We look for the strain along [1-100] under uniaxial stress at which the volume per atom of Zn3Cd3Te4Se2 (P3m1) reaches 30.58 Å³, within 0.02 Å³, using PBE in GPAW. Runs can only be done at 0, +1, +2 and +3 %.

First, at 0 %: 30.46 Å³.
So far the result is too low. Given that stretching a crystal usually gives it more volume, +1 % is the natural next step, and it gives 30.58 Å³.
That is close enough to the target of 30.58 Å³, and the search stops here.